### Screening crystals that contain tellurium for a prescribed density

Which of 13 crystals that contain tellurium has a density of 5.4 g/cm³, within 0.1 g/cm³? Candidates are calculated one at a time with PBE in VASP. The candidates and their known mean atomic masses are listed below.

| candidate | structure | mean atomic mass (u) |
|---|---|---|
| Bi2TeO2 | I4/mmm | 115.5 |
| Mg2TeSe | P4/mmm | 63.8 |
| CdPbTe2 | R3m | 143.7 |
| Pb2TeSe | Pm | 155.2 |
| ScBiSb2Te4Se2 | Pm | 116.6 |
| Cd4HgTe5 | Imm2 | 128.8 |
| Zn2Cd2TeSe3 | Pmm2 | 90.0 |
| Zn3HgTe4 | P3m1 | 113.4 |
| CaTi2PbTeO5 | Amm2 | 55.1 |
| CoCu2SnTe4 | C2 | 101.9 |
| Li2Fe3TeO8 | P6_3mc | 31.2 |
| MnCdTeSe | P3m1 | 93.5 |
| Cd3TeSe2 | P3m1 | 103.8 |

Among crystals that contain tellurium, a higher mean atomic mass mostly goes with a higher density. This is known from earlier results. We use it to choose the next candidate.

The first candidate is Cd4HgTe5, with a density of 5.9 g/cm³.

The value lies above the target. The next choice is Bi2TeO2, with a lower mean atomic mass of 115.5 u. It gives 9.2 g/cm³.

The value for Bi2TeO2 went the wrong way. This shows that the mean atomic mass is not the only factor. Since the value is too high, Li2Fe3TeO8 is taken next for its lower mean atomic mass of 31.2 u. The result is 4.8 g/cm³.

A linear estimate from the last two results places the target near a mean atomic mass of 42.7 u. The closest remaining candidate is CaTi2PbTeO5, at 55.1 u, which gives 5.2 g/cm³.

Drawing a straight line through the last two results gives a mean atomic mass near 67.0 u. Mg2TeSe, with a mean atomic mass of 63.8 u, is the nearest candidate left and yields 4.4 g/cm³.

The rule of thumb fails for Mg2TeSe, whose result moved away from the target. The mean atomic mass does not account for everything. Since the value is too low, Zn2Cd2TeSe3 is taken next for its higher mean atomic mass of 90.0 u. The result is 5.3 g/cm³.

This value is within the tolerance. The search ends with this crystal, after six runs.